The search here runs through 13 crystals of space group P2, looking for a band gap of 2.44 eV within 0.10 eV. Each candidate is calculated in turn with PBE, using VASP. Each candidate's formation energy has been calculated before, and the values are listed below.

```
candidate,formation energy (eV/atom)
GeSnBi2Sb2S8,-0.2150
HfTiVMoO8,-2.6436
ZrSiGeO6,-2.5396
HfTi2SnO8,-2.8043
TiNbVSi6,-0.5258
SiGeTeS3,-0.3444
Y2TaNbO8,-3.2464
Al2Ga2SbAs2P,-0.3378
ZrTaSi2Ge2,-0.4099
Ge5Sn3Sb4,0.1656
TaNbMoSi6,-0.4887
MgZnMo2O8,-2.0637
MgHgW2O8,-1.9575
```

Among crystals of space group P2, a higher formation energy has mostly gone together with a smaller band gap in earlier results, and that pattern guides the search.

1. The search starts with TiNbVSi6, which gives 0.00 eV.
2. Since the value is below the target, ZrSiGeO6 follows, its formation energy of -2.5396 eV/atom being lower. It returns 4.48 eV.
3. Joining the last two results with a straight line points to a formation energy of roughly -1.6226 eV/atom. That makes MgHgW2O8, with -1.9575 eV/atom, the next choice. It returns 2.40 eV.

That meets the target: MgHgW2O8 gives 2.40 eV, after three runs in all.